Finding the biaxial strain in the (001) plane that gives WMo3O12 (Pm) a target band gap

The goal is the biaxial strain in the (001) plane that brings the band gap of WMo3O12 (Pm) to 1.169 eV, within 0.020 eV. We calculate with rev-vdW-DF2 in Quantum ESPRESSO 7.5. For this question, the data set offers runs at -1, 0, +1 and +2 % and nowhere else.

The search begins at 0 %, which gives 1.351 eV. The value lies above the target. A single run cannot tell the direction, so we try +2 % next and obtain 1.659 eV. A straight line through the two latest runs hits the target at roughly −1.2 %. At −1 %, the nearest available setting, the result is 1.180 eV. The result is close enough to the target, and no further run is needed.